For TiO2 (P2_1/c), the question is which biaxial strain in the (010) plane yields a band gap of 2.15 eV, within 0.01 eV. The answer is sought through PBEsol calculations performed with GPAW. Calculations are available only at the following settings: -1.5, -1, -0.5 and 0 %.

At 0 %, the initial calculation yields 2.21 eV.

An extreme setting was used for the first run, and the resulting value exceeded the target. The remaining settings all lie on one side of it. Of these, −0.5 % came next and gave 2.16 eV. This meets the target within the tolerance. The search concludes after two runs.